Which of 14 crystals that contain sulfur has a formation energy of -0.67 eV/atom, within 0.05 eV/atom? The formation energy is calculated for one candidate at a time with LDA in VASP. Each candidate's mean atomic mass is available beforehand and is shown below.

| candidate | structure | mean atomic mass (u) |
|---|---|---|
| Cd2Hg2Te2SeS | Pmm2 | 124.03 |
| Sn4TeS7 | R3m | 68.91 |
| NbMoSeS3 | P3m1 | 60.67 |
| Mg6SeS5 | P3m1 | 32.09 |
| Sc2CdS4 | Aem2 | 47.22 |
| YAgS2O8 | Amm2 | 32.41 |
| Cu2GeS3 | Cc | 49.32 |
| GaGeSbS4 | I-4m2 | 56.05 |
| Cd5SeS4 | I4/mmm | 76.93 |
| SnSeS | P6_3mc | 76.58 |
| SiGeS4 | I4_1/a | 38.16 |
| ZrMoTeS3 | P3m1 | 68.49 |
| Y4Te4SeS | Imm2 | 97.71 |
| SnPbTeS | P4/mmm | 121.39 |

Among crystals that contain sulfur, a higher mean atomic mass has mostly gone together with a higher formation energy in earlier results, and the choice of candidates is guided by this.

Starting with YAgS2O8, we obtain a formation energy of -2.08 eV/atom. Because this is too low, the search moves to SnPbTeS, a crystal with a higher mean atomic mass of 121.39 u. Its result is -0.33 eV/atom. A straight line through the last two results puts the target at a mean atomic mass of about 104.10 u. Of the crystals left, Y4Te4SeS comes nearest, with 97.71 u, and gives -1.42 eV/atom. The search ends here without a match for the target of -0.67 eV/atom. The results obtained so far, read alongside the guiding rule, indicate that the wanted crystal should have a mean atomic mass between 97.71 u and 121.39 u. No candidate that remains untried has a mean atomic mass in this interval. Of the crystals computed, SnPbTeS came closest, with a value of -0.33 eV/atom.